**A search for a target minimum direct gap of Cs3Rb2KBr3Cl3 (Cmm2) by adjusting the biaxial strain in the (010) plane**

The question here is which biaxial strain in the (010) plane brings the minimum direct gap of Cs3Rb2KBr3Cl3 (Cmm2) to 4.05 eV within 0.01 eV. It is answered with PBE+D3 calculations in Quantum ESPRESSO. The crystal structures had been relaxed with PBE before these calculations. At settings other than 0, +1.2, +2.4 and +3.6 %, no runs could be done.

The search begins at 0 %, and the result there is 4.31 eV. With the first run at the limit of the range and its value too high, only the settings on the far side were left to try. +1.2 % came next and gave 4.23 eV. The last two runs give a linear estimate of about +3.9 %. The nearest setting to this is +3.6 %, where the result is 4.06 eV. This meets the target within the tolerance, which ended the search.